For CuPd2Sn (P4/mmm), the pressure is sought at which the Fermi velocity equals 7.199 ×10⁵ m/s to within 0.020 ×10⁵ m/s. Each run uses PBEsol in the unnamed code. Calculations are available only at 0, 2, 4 and 6 GPa.

The first run, at 0 GPa, gives 6.948 ×10⁵ m/s.

Settings on only one side remain after the first run, at an extreme setting, returned a value that is too low. Running 2 GPa next gives 7.058 ×10⁵ m/s.

A straight line through the last two runs reaches the target at about 4.6 GPa. The nearest available setting is 4 GPa, which gives 7.163 ×10⁵ m/s.

The target is not yet reached in this direction. At 6 GPa, further on, the value is 7.258 ×10⁵ m/s.

Since 7.199 ×10⁵ m/s falls between the results for the neighbouring settings 4 GPa and 6 GPa, and neither result is within the tolerance, no setting is accepted. The closest is 4 GPa, with 7.163 ×10⁵ m/s. A straight line through both results meets the target at about 4.8 GPa.